## Selection of a crystal from crystals that contain molybdenum for a set effective electron mass

Among 12 crystals that contain molybdenum, a crystal with an effective electron mass of 0.83 mₑ, to within 0.08 mₑ, was sought. Candidates were calculated one after another with PBE, using SIESTA 5.4.2.

The following table records the band gap of the candidates, taken from calculations made earlier.

| candidate | structure | band gap (eV) |
|---|---|---|
| KLiMoO4 | Cm | 3.8 |
| HfMoH2O6 | R-3 | 1.4 |
| MgMoPb2O6 | I4/m | 1.5 |
| SrMoGeO6 | P312 | 1.8 |
| Na2MoSnO6 | R-3 | 1.9 |
| WMoO6 | P4/n | 0.7 |
| ZrMoO5 | Pmn2_1 | 0.9 |
| CaMoPb2O6 | Fm-3m | 1.6 |
| Li2MoO4 | spinel | 3.8 |
| Sr2CaMoO6 | I4/m | 2.2 |
| HfMoO5 | C2 | 1.8 |
| Ba2CaMoO6 | Fm-3m | 2.0 |

Among crystals that contain molybdenum, a larger band gap had been found mostly to go with a larger effective electron mass in earlier results. The search made use of this trend.

1. Starting with CaMoPb2O6, the calculation gave 0.71 mₑ.
2. Being too low, the result led to the choice of SrMoGeO6, a crystal with a larger band gap of 1.8 eV, which yielded 0.79 mₑ.

This result identified the crystal that had been sought, after two runs.